Among 12 crystals that contain rubidium, one with a Young's modulus of 95.1 GPa, within 3.0 GPa, is sought. Calculations with PBEsol in the unnamed plane-wave code are run one candidate at a time.

The volume per atom of every candidate is known from earlier calculations. We list them below.

| candidate | structure | volume per atom (Å³) |
|---|---|---|
| Rb2KF3 | C2/c | 20.96 |
| RbAg2I3 | Cmcm | 37.12 |
| Rb2KTa3O9 | P3m1 | 12.93 |
| Cs3Rb3IBr2Cl3 | Cmm2 | 35.05 |
| RbIn | Fd-3m | 33.78 |
| Rb2KTaNb2O9 | P3m1 | 13.11 |
| Cs3RbH4 | Pm-3m | 29.66 |
| RbBiTe2 | P6_3/mmc | 37.73 |
| CsRbBi2F8 | P2/m | 18.88 |
| RbSn2AsBr2 | P-6m2 | 31.12 |
| CsRbSnCl6 | F-43m | 29.81 |
| ThRbCuS3 | Cmcm | 25.46 |

We choose candidates using a trend in earlier results for crystals that contain rubidium. In these, the Young's modulus is mostly lower when the volume per atom is larger. For CsRbBi2F8, the first candidate, the calculated Young's modulus is 53.7 GPa. Since the value is too low, we move to a smaller volume per atom. The candidate is Rb2KTa3O9 (12.93 Å³), which gives 150.6 GPa. Since the value is too high, we move to a larger volume per atom. The candidate is Rb2KTaNb2O9 (13.11 Å³), which gives 96.8 GPa. This crystal is the one we looked for. The search ends here.